## Reaching a set volume per atom in Cd4TeSe3 (Cm) by changing the share of Te replaced by S

Target: a volume per atom of 31.390 Å³ for Cd4TeSe3 (Cm), with a tolerance of 0.100 Å³. We vary the share of Te replaced by S and calculate each case with PBE in VASP. The settings we can actually compute are 0, 33.3, 66.7 and 100 %, and no others.

The first run, at 33.3 %, gives 30.491 Å³. Too low, and with a single point the direction is unclear. A second run at 0 % gives 31.373 Å³. That is within the tolerance, so the search stops here.